Crystals of space group R32 screened for a target mean nearest-neighbour distance

The aim is to identify, among 15 crystals of space group R32, one with a mean nearest-neighbour distance of 2.628 Å (within 0.040 Å), calculating candidates one after another with PBE in VASP 6.6.1.

The table that follows gives the mean atomic mass of each candidate, known in advance.

```json
[
  {"candidate": "SrLaSn2O6", "mean atomic mass (u)": 56.0},
  {"candidate": "Pt6TeSe5", "mean atomic mass (u)": 141.1},
  {"candidate": "KBe2BH2O3", "mean atomic mass (u)": 13.1},
  {"candidate": "YAlO3", "mean atomic mass (u)": 32.8},
  {"candidate": "BaSc2HfO6", "mean atomic mass (u)": 50.2},
  {"candidate": "Ag2Au3Bi", "mean atomic mass (u)": 169.3},
  {"candidate": "Al7Te10", "mean atomic mass (u)": 86.2},
  {"candidate": "HgSiO3", "mean atomic mass (u)": 55.3},
  {"candidate": "YAl5N6", "mean atomic mass (u)": 25.7},
  {"candidate": "Mg2SiCO6", "mean atomic mass (u)": 18.5},
  {"candidate": "Sc4Se3O3", "mean atomic mass (u)": 46.5},
  {"candidate": "SrNbAl2O6", "mean atomic mass (u)": 33.0},
  {"candidate": "RbBe2BO3F2", "mean atomic mass (u)": 22.3},
  {"candidate": "LaGa3B4O12", "mean atomic mass (u)": 29.2},
  {"candidate": "HgPbO3", "mean atomic mass (u)": 91.2}
]
```

The choice of candidates was guided by earlier results for crystals of space group R32, in which those with a higher mean atomic mass mostly show a larger mean nearest-neighbour distance.

1. First in line is HgPbO3, yielding 2.244 Å.
2. Since the value falls short, a candidate with a higher mean atomic mass comes next. That is Pt6TeSe5 (141.1 u), which gives 2.593 Å.

Because this result lies within the tolerance, this crystal is the one sought, identified after two runs.